### Finding the strain along [100] under uniaxial stress at which TiSi2O6 (C222) has the desired volume per atom

The aim is to find the strain along [100] under uniaxial stress at which the volume per atom of TiSi2O6 (C222) comes to 15.595 Å³, within 0.010 Å³. Calculations with rigid-ion Morse in LAMMPS 22 Jul 2025 are used for this. Calculations are possible at -2, -1, 0, +1 and +2 % and at no other settings.

Starting at −2 %, the result is 15.410 Å³. As stretching a crystal usually gives it more volume, and the present result is too low, the setting −1 % lies on the appropriate side. Its run gives 15.463 Å³. The change was in the right direction but too small. A run further on, at +1 %, gives 15.565 Å³. A straight line through the last two runs reaches the target at about +1.6 %. The nearest setting available is +2 %, which gives 15.613 Å³. Result: no setting found. The target (15.595 Å³) lies between the values from +1 % and +2 %, two neighbouring settings, and both miss the tolerance. The closest value is 15.613 Å³, from +2 %. A linear estimate between them gives about +1.6 %.